Share of N replaced by P as a control on the lattice parameter a of AlN (wurtzite)

This search targets a lattice parameter a of 3.130 Å, within 0.040 Å, for AlN (wurtzite). The variable is the share of N replaced by P, and PBEsol calculations in VASP supply each value. Runs are available at 0, 16.7, 66.7, 83.3 and 100 % and at no other settings.

Starting at 83.3 %, we find 3.726 Å. The value lies above the target. One run alone does not reveal the direction, so we try 66.7 % next and obtain 3.610 Å. The direction is right, but the step falls short. At 0 %, further along, we obtain 3.114 Å. The value now falls within the tolerance, which ends the search after three runs. The runs, interpolated, give exactly 3.130 Å at about 2.2 %.